Goal: find the strain along [110] under uniaxial stress at which TiAl3 (Cu3Au type) has a volume per atom of 15.12 Å³, within 0.01 Å³. We use PBEsol calculations in VASP. Values are available at -3, -2, -1 and 0 %. Other settings have no entries.

At 0 %, the first run gives 15.39 Å³.

The value so far is too high. Since stretching a crystal usually gives it more volume, the next run uses -2 %. It gives 15.21 Å³.

By a straight line through the last two points, the target lies at about -3.0 %. Nearest setting: -3 %. Result: 15.12 Å³.

That is within the tolerance. In total the search took three runs.

The runs are listed here in the order they were made.

| strain (%) | volume per atom (Å³) |
|---|---|
| 0 | 15.39 |
| -2 | 15.21 |
| -3 | 15.12 |